**Searching among crystals that contain aluminium for a crystal with a chosen effective electron mass**

This search looks among 12 crystals that contain aluminium for an effective electron mass of 0.15 mₑ within 0.01 mₑ. Each candidate is calculated in turn with AM05 in Quantum ESPRESSO 7.5. All structures come from an earlier relaxation with PBEsol. Earlier calculations already provide band gap for all candidates, summarised in this table.

```
candidate  structure  band gap (eV)
YAl2GaN4       P-42m            1.8
YSc2Al3N6         Cm            2.6
ScZnAlO4         R3m            3.2
Al2GaInO6         R3            3.1
AlInAsP          R3m            0.8
Sc2AlInN4      P-4m2            1.7
YAl2InO6         R32            2.3
Al2GaInN4     P4/mmm            1.0
YAl2GaO6         R32            2.7
AlGa4P5          R3m            1.5
ScAl2GaN4      P-42m            2.9
Al2GaInN4      P-42m            1.9
```

Guiding the choice is a rule from earlier results for crystals that contain aluminium: a larger band gap mostly comes with a larger effective electron mass. The first candidate is AlGa4P5, with an effective electron mass of 0.35 mₑ. Since the result is too high, AlInAsP is chosen next for its smaller band gap of 0.8 eV, and it gives 0.08 mₑ. Next, Al2GaInN4 (P4/mmm) is chosen, since its band gap of 1.0 eV lies nearest to the 1.0 eV given by a straight line through the last two results. It gives 0.26 mₑ. After three runs, the search has not found the wanted crystal. The results so far, together with the rule that guided the search, place its band gap between 0.8 eV and 1.0 eV, yet none of the untried candidates falls in that range. The closest result came from AlInAsP, with 0.08 mₑ.